### Searching crystals that contain barium for a target band gap

The question is which of 11 crystals that contain barium has a band gap of 2.0 eV, within 0.1 eV. I calculated candidates one at a time using r2SCAN in GPAW 26.7.0.

The formation energy of each candidate is already known from earlier calculations, and I list it in the table below.

\begin{tabular}{lrr}
\hline
candidate & structure & formation energy (eV/atom) \\
\hline
BaPbPBr & Pmm2 & -0.9710 \\
BaGa4Sn & P3m1 & -0.2684 \\
BaCaHf2O6 & Amm2 & -3.5722 \\
BaCaFeH6 & F-43m & -0.5060 \\
BaSrTi2O6 & Fm-3m & -3.3925 \\
BaAg2GeSe2S2 & Fmm2 & -0.8845 \\
Ba2VInO6 & Fm-3m & -2.6605 \\
BaSr2Sn4PbO12 & I4/mmm & -2.2302 \\
Ba3Mn2O8 & R-3m & -2.5342 \\
Ba3Ca & P6\_3/mmc & 0.0368 \\
BaPb3 & R-3m & -0.5052 \\
\hline
\end{tabular}

Earlier results for crystals that contain barium show that those with a higher formation energy mostly have a smaller band gap. I used this to guide the choice. First candidate: BaCaFeH6, with 1.8 eV. That is too low, so next is a crystal with a lower formation energy: BaAg2GeSe2S2, with -0.8845 eV/atom. It gives 0.7 eV. The result for BaAg2GeSe2S2 moved away from the target, against the rule of thumb, so formation energy is not all that counts. I continued the search. Since the result is below the target, I picked BaSr2Sn4PbO12, with a lower formation energy of -2.2302 eV/atom. Its result is 2.1 eV. This is the crystal I was looking for, so the search ends here.